The aim here is to find at which biaxial strain in the (001) plane the mean nearest-neighbour distance of Ni3Ag3Sn2 (Amm2) comes to 2.6935 Å, within 0.0010 Å. I answer this with PET-OMat-S calculations in UPET 0.3.1. Calculations can be carried out only at the following settings: -3, -2, -1 and 0 %.

The initial calculation at 0 % resulted in 2.6986 Å. Given that stretching a crystal usually moves its atoms apart, and that the value so far was too high, the appropriate next setting was −1 %. At this setting I found 2.6962 Å.

A straight line through the last two runs reaches the target at about −2.1 %. The nearest available setting is −2 %, which gave 2.6913 Å. No available setting reached the target. The neighbouring settings −2 % and −1 % gave results on either side of 2.6935 Å, but neither fell within the tolerance. The closer of the two was −2 %, with 2.6913 Å, and a linear interpolation between them places the target at about −1.6 %.

For reference, I give every run in the following table, in the order in which it was performed.

| strain (%) | mean nearest-neighbour distance (Å) |
|---|---|
| 0 | 2.6986 |
| −1 | 2.6962 |
| −2 | 2.6913 |